We run CP2K with PBE at several values of the share of Ti replaced by Hf until the band gap of TiO2 (P4_2/mnm) lies within 0.07 eV of 2.46 eV. Runs are possible only at 0, 25, 50, 75 and 100 %, and the search therefore stays within this set.

Starting at 0 %, we find 1.79 eV. With the first setting at the edge of the range and its value too low, the search has only one direction to go. It proceeds to 25 %, which gives 1.91 eV. Not far enough yet. The next run goes on to 50 % and returns 2.29 eV. The value moves toward the target but falls short, so we go further, to 100 %, and obtain 3.99 eV. Since the results at 50 % and 100 % bracket the target, we choose 75 %, which lies in between, and obtain 2.46 eV. The run at 75 % yields 2.46 eV, which lies within the tolerance. The search ends after five runs.